This brief records a search among 12 crystals of space group P4/nmm for a product of resistivity and mean free path of 15.7 ×10⁻¹⁶ Ω m² (tolerance 0.3 ×10⁻¹⁶ Ω m²). Each candidate is calculated in turn with the unnamed plane-wave code at the PBEsol level. Earlier calculations provide the volume per atom for every candidate, as given in the following table.

```
candidate  volume per atom (Å³)
AlCu                      13.26
TaNb                      17.58
NaAlGe                    21.07
NaZnGe                    19.87
CaGaO                     16.07
TiNi                      13.15
TaRuN                     11.77
LaRuC                     18.81
HfTaSi                    17.40
ZrTaSi                    17.75
LaRuSi                    20.77
TiTaSi                    16.21
```

In earlier results for crystals of space group P4/nmm, the volume per atom and the product of resistivity and mean free path mostly rise together, so that a larger volume per atom tends to accompany a larger product of resistivity and mean free path. This informs the choice of candidate. For the first candidate, TiNi, the product of resistivity and mean free path comes out as 9.2 ×10⁻¹⁶ Ω m². The result is too low, so a crystal with a larger volume per atom is taken next: AlCu, with a volume per atom of 13.26 Å³. It gives 10.6 ×10⁻¹⁶ Ω m². The last value being too low, CaGaO follows, with a larger volume per atom of 16.07 Å³. It returns 15.7 ×10⁻¹⁶ Ω m². Since the value is sufficiently close to the target of 15.7 ×10⁻¹⁶ Ω m², this is the crystal that was being looked for. The search required three runs.